Search over biaxial strain in the (001) plane for a given volume per atom of In2BiSb (P2_1/m)

The question addressed here is which biaxial strain in the (001) plane gives In2BiSb (P2_1/m) a volume per atom of 28.854 Å³, to within 0.030 Å³. Runs are carried out with PBEsol in VASP 6.6.1. Runs may be carried out at 0, +0.8, +1.6 and +2.4 %, and at no other settings.

Starting at +0.8 % yields 28.665 Å³.

It is known that stretching a crystal usually gives it more volume. With the present value too low, the search therefore moves to +1.6 %, which returns 28.872 Å³.

The result is within tolerance, which concludes the search.

If the runs are interpolated, 28.854 Å³ itself would be reached at about +1.530 %.